**The band gap of crystals that contain gallium and the search for a target value**

This part of the report searches 11 crystals that contain gallium for one with a band gap of 1.270 eV, within 0.080 eV, and the band gap of each candidate is calculated in turn with PBE in VASP.

The following table summarises the mean nearest-neighbour distance of each candidate as known from earlier calculations.

| candidate | structure | mean nearest-neighbour distance (Å) |
|---|---|---|
| ScAl2Ga2N5 | C2/m | 2.0604 |
| Ca2GaAuO4 | P4/mmm | 2.2091 |
| ScGa2N3 | P6_3mc | 1.9937 |
| GaHgTeSe | C2 | 2.6023 |
| ScAlGa6In4N12 | Cm | 1.9960 |
| Ga4InSb5 | R3m | 2.7051 |
| Al3Ga3As4P2 | Pmn2_1 | 2.4384 |
| GaPb3PO7 | P6_3mc | 1.8473 |
| GaFe3 | Cu3Au type | 2.5852 |
| NbGaBi | Cc | 2.8170 |
| AlGa2AsPN | C222_1 | 2.1374 |

Since earlier results for crystals that contain gallium show that a larger mean nearest-neighbour distance generally comes with a smaller band gap, this was used as a guide in the search.

I started with ScAl2Ga2N5, and its band gap comes out as 2.094 eV. As this is too high, a crystal with a larger mean nearest-neighbour distance was needed, so Al3Ga3As4P2 (mean nearest-neighbour distance of 2.4384 Å) came next and gave 1.311 eV. This value is sufficiently close to the target, so this crystal is the one the search was aiming for.